Among 8 crystals of space group C2/c that contain oxygen, we look for a Debye temperature of 255.25 K, allowing 10.00 K. Candidates are calculated one after another with PET-OMat-S in UPET 0.3.1. The candidates and their known mean atomic mass are as follows.

```
candidate,mean atomic mass (u)
SrNiSi2O6,30
BiO2,80
Sr2MnO3,46
Ba2MnO3,63
AlCuW2O8,49
SrCoGe2O6,39
CdNiSi2O6,32
ZnNiSi2O6,28
```

Earlier results for crystals of space group C2/c that contain oxygen show that those with a higher mean atomic mass mostly have a lower Debye temperature, which guides our choice among them.

The first candidate is Ba2MnO3, with a Debye temperature of 292.51 K. To bring the value down, the search moves to a higher mean atomic mass and takes BiO2 (80 u), which gives 261.73 K. The target is met by BiO2, with 261.73 K, after two runs.